This search went through 8 crystals of space group Pmm2 that contain ruthenium to find one with a net spin moment per atom of 0.109 μB, within 0.020 μB, with the net spin moment per atom obtained for each candidate in turn from PBEsol calculations in GPAW. For each candidate, the density of states near the Fermi level was available from previous calculations. These values are listed here.

| candidate | DOS within 0.2 eV of the Fermi level (states/eV per atom) |
|---|---|
| Al5CoNi2Ru | 0.765 |
| CoNiRu2 | 1.232 |
| Co3Ni2Ru3 | 1.341 |
| Al5Ni2IrRu | 0.733 |
| CoNiRu | 1.284 |
| Co6PdRu | 1.120 |
| Al5Ni2AgRu | 0.657 |
| CoCuRu2 | 1.190 |

Among crystals of space group Pmm2 that contain ruthenium, earlier results indicated that the net spin moment per atom was mostly larger where the density of states near the Fermi level was higher. The search was guided by this.

The first candidate was CoCuRu2, whose net spin moment per atom came out at 0.411 μB. With the result too high, we chose Co6PdRu, whose density of states near the Fermi level of 1.120 states/eV per atom was lower. Its calculation gave 1.243 μB. Co6PdRu did not follow the rule of thumb, and its result ended further from the target. The density of states near the Fermi level therefore did not fully decide the outcome, and we carried on. Because the last result was too high, Al5Ni2IrRu, with a lower density of states near the Fermi level of 0.733 states/eV per atom, was calculated next and gave 0.102 μB. That result matched 0.109 μB within the tolerance, so the search stopped after three runs.